For In6As4PN (Pmm2), the strain normal to the plane should reach -1.68 %, within 0.30 %. The task is to find the biaxial strain in the (001) plane at which this happens. Each run is a GFN1-xTB calculation in tblite. We were limited to runs at -2.4, -1.2, +1.2 and +2.4 %.

The search begins at -1.2 %. Here the result is 1.70 %. So far the result is too high. Since a crystal that is stretched in a plane usually gets thinner across it, the next setting should be +2.4 %. The run with +2.4 % gives -3.50 %.

I drew a straight line through the last two results. It meets the target at about +1.1 %. The nearest setting is +1.2 %, which gives -1.74 %. This value is close enough to -1.68 %. No further runs are needed.

The table below lists all runs described above, in the order they were made.

```
strain (%)	normal strain (%)
-1.2	1.70
2.4	-3.50
1.2	-1.74
```